# Tuning the Fermi velocity of Fe2BiP (P-6m2) by pressure

This exercise finds the pressure giving Fe2BiP (P-6m2) a Fermi velocity of 1.960 ×10⁵ m/s, within 0.010 ×10⁵ m/s. All runs are PBEsol calculations in VASP. The geometries used here come from earlier relaxations with PBE. The calculations can be set up for the following settings and no others: 0, 2.5, 5 and 7.5 GPa.

Starting at 2.5 GPa gives 2.049 ×10⁵ m/s. Too high, but a single point does not tell the direction. The second run, at 5 GPa, gives 2.113 ×10⁵ m/s. The linear estimate from the last two runs is about -1.0 GPa. We use the closest setting, 0 GPa, and get 1.960 ×10⁵ m/s. The value is close enough to the target, so the search ends after three runs.